### Picking out one of the crystals of space group I-4m2 by its effective electron mass

Which of these 12 crystals of space group I-4m2 has an effective electron mass of 0.631 mₑ, within 0.050 mₑ? We find out by calculating effective electron mass for one candidate after another with PBE in VASP 6.6.1. Here is the band gap of each candidate, from earlier calculations:

| candidate | band gap (eV) |
|---|---|
| Mg2Zn3O5 | 1.528 |
| Ga5As3P2 | 0.655 |
| ScTaSi2O8 | 3.573 |
| HfGe2SnO8 | 2.113 |
| B8BiSb3As4 | 0.761 |
| ZnPb2Se2S | 0.832 |
| Al5Sb3As2 | 1.056 |
| TaAlSi2O8 | 3.805 |
| ZrHfSiSnO8 | 3.389 |
| Zn4CdSe5 | 0.926 |
| Al5BiSb4 | 0.846 |
| AlGa4P5 | 1.614 |

So to pick the next candidate, we lean on what earlier results show for crystals of space group I-4m2: those with a larger band gap mostly have a larger effective electron mass.

Starting with Mg2Zn3O5, the result is 0.239 mₑ. This is too low. A crystal with a larger band gap is next. This is HfGe2SnO8, with a band gap of 2.113 eV. It gives 0.287 mₑ. Too low. Next is ZrHfSiSnO8, whose band gap is larger at 3.389 eV, and it gives 0.647 mₑ. So this is the crystal we were looking for.